Using GPAW with PBEsol, the search determines the biaxial strain in its plane at which the electron affinity of WMoS4 (single layer) equals 4.25 eV, within a tolerance of 0.02 eV. Runs are possible only at the following settings: 0, +0.75, +1.5 and +2.25 %.

The initial run is made at 0 % and returns 4.04 eV. With the starting setting at the edge of what is available and its result below the target, the search can only proceed in one direction. It moves to +0.75 %, where the calculation returns 4.15 eV.

Following a straight line through the previous two runs, the target should lie near +1.43 %. The nearest setting that can be used is +1.5 %, and it yields 4.26 eV. This meets the target within the allowed tolerance, and the search ends with three runs in total.